The biaxial strain in the (0001) plane at which BN (P6_3/mmc) reaches a given minimum direct gap

This part of the data set asks at which biaxial strain in the (0001) plane the minimum direct gap of BN (P6_3/mmc) reaches 3.42 eV, within 0.01 eV. The answer comes from calculations with GFN1-xTB in tblite. Within this data set, results can only be looked up at -1.5, -0.75, 0, +0.75 and +1.5 %.

The first setting tried is −1.5 %, and the result is 3.49 eV. The search started at one end of the available settings. That first value is too high, so the remaining candidates all lie on one side, and 0 % comes next. Its result is 3.35 eV. Following a straight line through the two most recent runs, the target would be met at roughly −0.75 %. At −0.75 %, the nearest setting, the result is 3.42 eV. Since this falls within the tolerance, the search is complete.

The table below lists all of the runs described above, in the order in which they were made.

```
strain (%),minimum direct gap (eV)
-1.5,3.49
0,3.35
-0.75,3.42
```